Among 12 films that contain tin, the aim is an ionisation energy of 3.763 eV within 0.100 eV. Candidates are calculated one after another with r2SCAN in VASP. Structural relaxation preceded the calculations and was done with LDA.

From earlier calculations, the band gap of every candidate is already known, as listed below.

| candidate | crystal structure | film | band gap (eV) |
|---|---|---|---|
| BaSnPbO4(001) | – | 13 Å, Pb at the surface | 2.833 |
| BaSrSnO4(001) | – | 13 Å, Sr at the surface | 3.511 |
| SiSn(100) | Pmma | 16.6 Å, H-capped | 0.821 |
| GeSn(10-10) | wurtzite | 3.7 Å, H-capped | 1.597 |
| SnPb2TeSe2(110) | I4/mmm | 12.2 Å | 0.426 |
| NaSnP(11-20) | P6_3mc | 7.7 Å | 1.305 |
| Ba2SnO4(001) | – | 13 Å, Ba at the surface | 3.163 |
| TiSnO4(100) | I-4m2 | 3.8 Å | 3.550 |
| ZrSnS4(110) | Imma | 10.2 Å | 1.465 |
| MgSnO3(0001) | R-3 | 18.6 Å | 3.745 |
| GeSnS2(010) | Cm | 3.9 Å | 1.363 |
| Sn2Pb3S5(001) | – | 15 Å, Sn at the surface | 0.727 |

Guiding the choice is a trend seen in earlier results for films that contain tin: a larger band gap mostly goes with a higher ionisation energy.

1. For GeSn(10-10), the first candidate, the result is 4.950 eV.
2. For SnPb2TeSe2(110), chosen for its smaller band gap of 0.426 eV after a result that was too high, the calculation gives 3.848 eV.

Since the result falls within the tolerance of the target, this crystal is the answer and the search ends.